Finding the thickness of a hydrogen-capped film with (111) faces at which C (diamond) reaches a target band gap

To answer at which thickness of a hydrogen-capped film with (111) faces the band gap of C (diamond) reaches 2.921 eV within 0.010 eV, runs with LDA in ABINIT 10.8.3 are carried out. Before these calculations, all structures were relaxed with PBEsol. Only the settings 4.1, 6.2, 8.2 and 10.3 Å were available for the runs.

At 8.2 Å, the first run yields 2.857 eV. One run does not reveal in which direction a higher value lies, so a second run is made at 10.3 Å. The result is 2.819 eV. Going the other way, the next run is at 6.2 Å and gives 2.914 eV. The tolerance is satisfied at this point, which concludes the search.

In the table below, the runs described above appear in the order in which they were carried out.

| thickness (Å) | band gap (eV) |
|---|---|
| 8.2 | 2.857 |
| 10.3 | 2.819 |
| 6.2 | 2.914 |